## Search among point defects in crystals that contain nitrogen for a set maximum gap near the Fermi level

Task: find which of 13 point defects in crystals that contain nitrogen has a maximum gap near the Fermi level of 1.206 eV, within 0.070 eV. The maximum gap near the Fermi level is calculated for one candidate at a time, with PBEsol in the unnamed code.

Earlier calculations give the distance to the site's neighbours of each candidate:

```
candidate      crystal structure                                            defect  mean distance to neighbours (Å)
SiGe4SnN8                    I-4                        In-doped, cell of 28 atoms                           2.0970
TaNbN2                        Cm                        Hf-doped, cell of 32 atoms                           2.2428
ScInN2                      R-3m  25% Ti, +1.6% biaxial strain in the (0001) plane                           2.2225
Mg3N2                   P6_3/mmc                         C-doped, cell of 70 atoms                           2.0923
Al2Ga4P5N                     C2                        Pb-doped, cell of 36 atoms                           2.4252
SiGeSnN4                      Pm                        In-doped, cell of 28 atoms                           2.0629
Y2CN2O2                 P6_3/mmc                        Si-doped, cell of 42 atoms                           1.5807
Y2Sc2InN5                    R3m                         C-doped, cell of 30 atoms                           2.3693
ScAlInN3                   P-3m1                        Hf-doped, cell of 48 atoms                           2.2020
Si3Ge3N8                      Cc                        Se-doped, cell of 28 atoms                           2.2634
Y3ScAl4In4N12               P3m1                         C-doped, cell of 24 atoms                           2.3167
MgCN2                       R-3m                        Ge-doped, cell of 64 atoms                           1.7524
ZnH4SeN2                    P2_1                        Cd-doped, cell of 32 atoms                           2.2951
```

For point defects in crystals that contain nitrogen, earlier results show a trend: those with a larger distance to the site's neighbours mostly have a smaller maximum gap near the Fermi level. The search uses this.

1. Start: Cd-doped ZnH4SeN2, with a maximum gap near the Fermi level of 2.217 eV.
2. Too high. We choose Pb-doped Al2Ga4P5N, with a larger distance to the site's neighbours of 2.4252 Å. It gives 0.311 eV.
3. A straight line through the last two results puts the target at a distance to the site's neighbours of about 2.3641 Å. Of those left, C-doped Y2Sc2InN5 comes nearest (2.3693 Å). It gives 0.311 eV.
4. Too low, so we look for a smaller distance to the site's neighbours. C-doped Y3ScAl4In4N12 has 2.3167 Å. It gives 1.186 eV.

This crystal fits the target 1.206 eV. The search ends here, after four runs.